# Biaxial strain in the (0001) plane needed for a chosen minimum direct gap in BaSr2Ti3O9 (P-3m1)

We look for the biaxial strain in the (0001) plane at which BaSr2Ti3O9 (P-3m1) has a minimum direct gap of 2.398 eV. A deviation of up to 0.010 eV is accepted. Each run is an r2SCAN calculation with VASP 6.6.1. Only the settings 0, +0.75, +1.5 and +2.25 % are available for runs.

The search begins at +2.25 %, with a result of 2.220 eV.

The opening run used one end of the settings. Its value is below what we want. Only the settings on one side can help now. With +0.75 %, the result is 2.392 eV.

This value is close enough to the target of 2.398 eV. The search took two runs.